I wanted one of 9 crystals that contain nitrogen with a minimum direct gap of 1.33 eV, within 0.20 eV. The candidates were calculated one by one with G0W0@PBEsol in VASP. The crystal structures were relaxed beforehand with a different method, PBEsol. These are the candidates, along with their mean atomic mass, which is already known:

| candidate | structure | mean atomic mass (u) |
|---|---|---|
| BN | wurtzite | 12 |
| Si2N2O | Cmc2_1 | 20 |
| GaInN2 | R-3m | 53 |
| AlGaB2N4 | Amm2 | 22 |
| YScAl2N4 | C2/m | 30 |
| CaCN2 | R-3m | 20 |
| ScAlInN3 | P3m1 | 38 |
| Mg2NF | I4_1/amd | 20 |
| KLiSnN2 | P-4m2 | 39 |

Looking at earlier results for crystals that contain nitrogen, those with a higher mean atomic mass tend to have a smaller minimum direct gap. I used that to pick candidates.

I started with Si2N2O, which gives 7.07 eV. Since the result is above the target, I picked a crystal with a higher mean atomic mass, KLiSnN2 with 39 u, and got 1.43 eV. This one meets the target of 1.33 eV, so the search ends here after two runs.